Search over biaxial strain in the (11-20) plane for a target strain normal to the plane in CaMgO2 (R-3m)

At which biaxial strain in the (11-20) plane does CaMgO2 (R-3m) reach a strain normal to the plane of -0.482 %, to within 0.100 %? This is settled by PBE calculations run in CP2K 2026.2. Only -2, -1, +1 and +2 % are available as settings for the runs.

First run at +2 %: -1.012 %. With the value too low and the fact that a crystal that is stretched in a plane usually gets thinner across it, +1 % is the next setting to run. It yields -0.530 %. Close enough to -0.482 %. Done after two runs.